## Ta3NbO10 (Cm): finding the biaxial strain in the (100) plane that gives the wanted mean nearest-neighbour distance

Here we look for a biaxial strain in the (100) plane that brings the mean nearest-neighbour distance of Ta3NbO10 (Cm) to 1.937 Å. The tolerance is 0.001 Å. The runs use PBEsol in VASP 6.6.1. Pick from -1.5, -0.75, 0, +0.75 and +1.5 %. Those are the only settings we can run.

At -1.5 %, the first run gives 1.910 Å. The last value was too low. Since stretching a crystal usually moves its atoms apart, the right move is toward -0.75 %. The result there is 1.920 Å.

Using a straight line through the last two runs, we expect the target near +0.53 %. The closest setting is +0.75 %, and it gives 1.933 Å. Draw a straight line through the last two results. It hits the target near +1.21 %. We run at +1.5 %, the closest setting we have, and get 1.937 Å. This is close enough to the target of 1.937 Å, and we stop after four runs.